# Finding a crystal with a given band gap among crystals of space group R32

The question is which of 9 crystals of space group R32 has a band gap of 3.43 eV, within 0.10 eV. It is answered by calculating the band gap of the candidates one by one, with LDA in CP2K.

Earlier calculations have provided the volume per atom of all candidates. They are collected in the following table.

\begin{tabular}{lr}
\hline
candidate & volume per atom (Å³) \\
\hline
GaInO3 & 11.019 \\
ZnSiO3 & 8.681 \\
YAl2BiO6 & 10.150 \\
LaAl2BiO6 & 10.556 \\
AlGaS3 & 17.179 \\
LaYAl2O6 & 10.186 \\
LaYGa2O6 & 11.136 \\
GaInSe3 & 22.953 \\
GaInS3 & 19.551 \\
\hline
\end{tabular}

Among crystals of space group R32, a larger volume per atom has mostly been found together with a smaller band gap in earlier results. The search is guided by this rule.

A value of 0.30 eV is obtained for GaInS3, the first candidate. The result lies below the target. For this reason YAl2BiO6 is taken next, as its volume per atom is smaller (10.150 Å³). A value of 2.39 eV is obtained. A smaller volume per atom should bring the value up, so ZnSiO3 is chosen, with 8.681 Å³. Its result is 3.44 eV. Since the result is close enough to the target, 3.43 eV, this crystal is taken as the answer.